**Finding the biaxial strain in the (0001) plane that gives Co2NiSi6 (P-3m1) a chosen minimum optical phonon frequency**

The target is a minimum optical phonon frequency of 124.92 cm⁻¹ for Co2NiSi6 (P-3m1), with a tolerance of 1.00 cm⁻¹. Runs with PBEsol in the unnamed code are made at different values of the biaxial strain in the (0001) plane until it is met. Calculations are available only at -3.6, -2.4, -1.2 and 0 %.

The initial run is made at 0 % and gives 98.79 cm⁻¹.
The opening run, at an outermost setting, returned a value below the target. All remaining candidates lie on one side of it. The search continues with −1.2 %, which gives 107.88 cm⁻¹.
A straight line through the last two runs reaches the target at about −3.4 %. The nearest available setting is −3.6 %, which gives 124.96 cm⁻¹.
The target of 124.92 cm⁻¹ is thus met within the tolerance. The search ends after three runs.